The question is which of these 15 crystals that contain cadmium has a minimum optical phonon frequency of 111.1 cm⁻¹, within 4.0 cm⁻¹. The minimum optical phonon frequency is calculated with PBE in CP2K, one candidate at a time. For each candidate, the bulk modulus from earlier calculations is as follows.

| candidate | structure | bulk modulus (GPa) |
|---|---|---|
| CaCd2As2 | P-3m1 | 49.6 |
| CdHgTeSe | P3m1 | 39.1 |
| GaCd2CuS4 | I-42m | 60.6 |
| ZnCdSe2 | R3m | 49.4 |
| ZnCdO2 | P3m1 | 102.0 |
| Cd2HgTe2S | P3m1 | 38.2 |
| Sc2CdO4 | spinel | 139.9 |
| ZnCdHgS3 | P3m1 | 55.7 |
| CdSnTeSe | C2 | 33.3 |
| MgCdSn2O6 | R3 | 123.7 |
| Al4Cd | R-3m | 63.5 |
| Cd4Te2SeS | Pm | 40.6 |
| Cd3Se2S | I-4m2 | 47.9 |
| CdHgTeS | P3m1 | 39.2 |
| CdO | P4_2/mnm | 81.7 |

Among crystals that contain cadmium, a higher bulk modulus has mostly gone with a higher minimum optical phonon frequency in earlier results, so the next candidate is chosen accordingly.

1. The first candidate is ZnCdSe2, with a minimum optical phonon frequency of 62.0 cm⁻¹.
2. That is too low, so the next pick has a higher bulk modulus: ZnCdO2, with 102.0 GPa. It gives 67.2 cm⁻¹.
3. Since the value falls short, a candidate with a higher bulk modulus comes next. That is Sc2CdO4 (139.9 GPa), which gives 121.9 cm⁻¹.
4. From the last two results, the linear estimate is a bulk modulus of about 132.4 GPa. Among those left, MgCdSn2O6 is nearest with 123.7 GPa. It gives 110.3 cm⁻¹.

That is within the tolerance, so this crystal is the one being looked for.